## Finding the shear strain between [001] and [010] that gives HfTiTa2Si8 (P2) the wanted mean nearest-neighbour distance

I want to find the shear strain between [001] and [010] at which the mean nearest-neighbour distance of HfTiTa2Si8 (P2) reaches 2.5572 Å, within 0.0010 Å, using PET-OMat-S calculations in UPET. I can only run the calculations at 0, +2.25, +4.5 and +6.75 %.

The first run, at 0 %, gives 2.5717 Å. My starting point was already at the end of the range, and the result there was too high. That leaves only one direction to go, so the next run was +4.5 %, which gave 2.5571 Å. Close enough to 2.5572 Å. Search done.